The search covers 9 single layers and seeks an ionisation energy of 6.55 eV, within 0.10 eV, using PBE in CP2K for one candidate after another.

The table below lists the band gap for each candidate, taken from earlier calculations.

| candidate | band gap (eV) |
|---|---|
| TiO2 | 3.439 |
| GaClO | 1.266 |
| YCl3 | 5.032 |
| ZrHfSeS3 | 0.863 |
| VTe2 | 0.338 |
| TaRhS4 | 0.503 |
| Sc4SeS5 | 1.283 |
| PbSb2Te4 | 0.767 |
| HfPtSe4 | 0.350 |

Among single layers, a larger band gap mostly goes with a higher ionisation energy, according to earlier results. The search uses this to choose candidates.

The first result, for YCl3, is 8.47 eV.

Since the value lies above the target, the search picks TiO2, whose band gap of 3.439 eV is smaller. It gives 8.00 eV.

That is too high, so the next candidate has a smaller band gap: Sc4SeS5, with a band gap of 1.283 eV. It gives 6.59 eV.

The search ends here, after three runs, with this crystal as the answer.